The target is a volume per atom of 11.252 Å³ for TiFe2 (P6_3/mmc), with a tolerance of 0.020 Å³, and the setting to be varied is the biaxial strain in the (0001) plane. The calculations are done with LDA in the unnamed code. Runs can be carried out only at -2.4, -1.6, -0.8 and 0 %, so the answer has to be found among these settings.

The initial run is made at −2.4 % and gives 11.149 Å³.

Stretching a crystal usually gives it more volume, as is known from physics. With the current value too low, this fixes the side on which the next setting lies, and −1.6 % was therefore run. Its result was 11.259 Å³.

This result lies close enough to the target, so no further runs are needed.